### Finding the biaxial strain in the (001) plane that gives HfTiSi2Ge2 (F222) a wanted strain normal to the plane

We want to find the biaxial strain in the (001) plane at which the strain normal to the plane of HfTiSi2Ge2 (F222) reaches 0.479 %, within 0.100 %. To answer this, we run calculations with r2SCAN in the unnamed plane-wave code. Only the settings -2.4, -1.2, +1.2 and +2.4 % are open to us for calculations.

The first run, at +1.2 %, gives -0.557 %. So far the result is too low. We know that a crystal that is stretched in a plane usually gets thinner across it. This points to -1.2 %, which yields 0.500 %. Since the value is within the tolerance, the search ends. An interpolation between the runs gives about -1.15 % as the setting for exactly 0.479 %.